Finding a crystal with a given maximum zone-centre phonon frequency without LO shift among crystals of three elements

Here is the question. Which of these 13 crystals of three elements has a maximum zone-centre phonon frequency without LO shift of 634.0 cm⁻¹, within 20.0 cm⁻¹? We calculate the maximum zone-centre phonon frequency without LO shift one candidate at a time, with PBEsol in VASP 6.6.1.

Earlier calculations already give the bulk modulus for each candidate. The table shows them.

| candidate | structure | bulk modulus (GPa) |
|---|---|---|
| CdCoAs | P4/nmm | 108.30 |
| CuAuI2 | R3m | 45.53 |
| Zr3Si3N8 | R3 | 159.07 |
| Ga4SbAs3 | Pmm2 | 62.69 |
| HfTiSe4 | P2_1/m | 71.35 |
| Sc2GaN3 | P-3m1 | 216.63 |
| ZrMoN2 | P4/mmm | 306.24 |
| Pb4SeS3 | Pm-3m | 57.90 |
| NiAg5Sn2 | Pmm2 | 109.99 |
| NiW2B2 | Immm | 348.51 |
| Al3Cu2Ag | P2/m | 114.83 |
| TiNbC | R3m | 183.44 |
| KGaS2 | I-42d | 32.38 |

We can lean on earlier results for crystals of three elements. In those, the maximum zone-centre phonon frequency without LO shift is mostly higher where the bulk modulus is higher. So we pick candidates with that in mind.

The first candidate is CuAuI2. Its maximum zone-centre phonon frequency without LO shift comes out at 150.3 cm⁻¹. Too low. We move to Sc2GaN3, whose bulk modulus is higher at 216.63 GPa. That gives 647.0 cm⁻¹. This is close enough. Sc2GaN3 comes out at 647.0 cm⁻¹. In total we needed two runs.